The question is this. At which biaxial strain in the (001) plane does the volume per atom of Zr3HfO8 (Pmm2) reach 11.450 Å³, within 0.030 Å³? Calculations with PET-MAD-S 1.6 in UPET will answer it. Runs are possible at 0, +1, +2 and +3 %, and at no other setting.

We begin at 0 %. The result is 11.256 Å³. So far the result is too low. It is known that stretching a crystal usually gives it more volume. The search therefore moves to +2 %. The value there is 11.628 Å³.

The last two runs define a straight line. It meets the target at roughly +1.0 %. The closest setting available is +1 %, with a result of 11.441 Å³. That value falls within the tolerance, and the search stops here.